Our aim was to tune the share of Ti replaced by Sn until the lattice parameter b of HfTi3O8 (Immm) came within 0.01 Å of 6.68 Å. All runs were done in GPAW with r2SCAN. Our choice was restricted to the settings we could actually run, which were 0, 33.3, 66.7 and 100 %.

At 33.3 %, the result is 6.63 Å. This is lower than we want, and we need a second point to see which way to go. At 100 % we get 6.74 Å. Following a straight line through the two latest points, the target should be at roughly 64 %. At 66.7 %, the closest setting available, we get 6.68 Å. This meets the target of 6.68 Å within the tolerance, which ends the search.